## Searching crystals of space group R3m for a target maximum zone-centre phonon frequency without LO shift

Which of 9 crystals of space group R3m has a maximum zone-centre phonon frequency without LO shift of 599.94 cm⁻¹, within 10.00 cm⁻¹? We calculate the maximum zone-centre phonon frequency without LO shift candidate by candidate with PBE+D3(BJ) in VASP.

The following table gives the volume per atom of the candidates, as obtained in earlier calculations.

| candidate | volume per atom (Å³) |
|---|---|
| CdSnS2 | 26.87 |
| BiAsTe2Se | 28.38 |
| MgSiN2 | 10.78 |
| AgAsNF | 13.49 |
| Cd2PI | 31.12 |
| ZrHfI2N2 | 20.43 |
| LiBiNF | 14.42 |
| LuAgNF | 14.95 |
| ScSbSe3 | 24.70 |

Among crystals of space group R3m, a larger volume per atom has mostly gone together with a lower maximum zone-centre phonon frequency without LO shift in earlier results, and the search makes use of this.

For Cd2PI, the first candidate, we obtain a maximum zone-centre phonon frequency without LO shift of 297.21 cm⁻¹. The result lies below the target. We move to a smaller volume per atom and choose ZrHfI2N2 (20.43 Å³), which yields 596.16 cm⁻¹. This crystal matches the target of 599.94 cm⁻¹, and the search stops after two runs.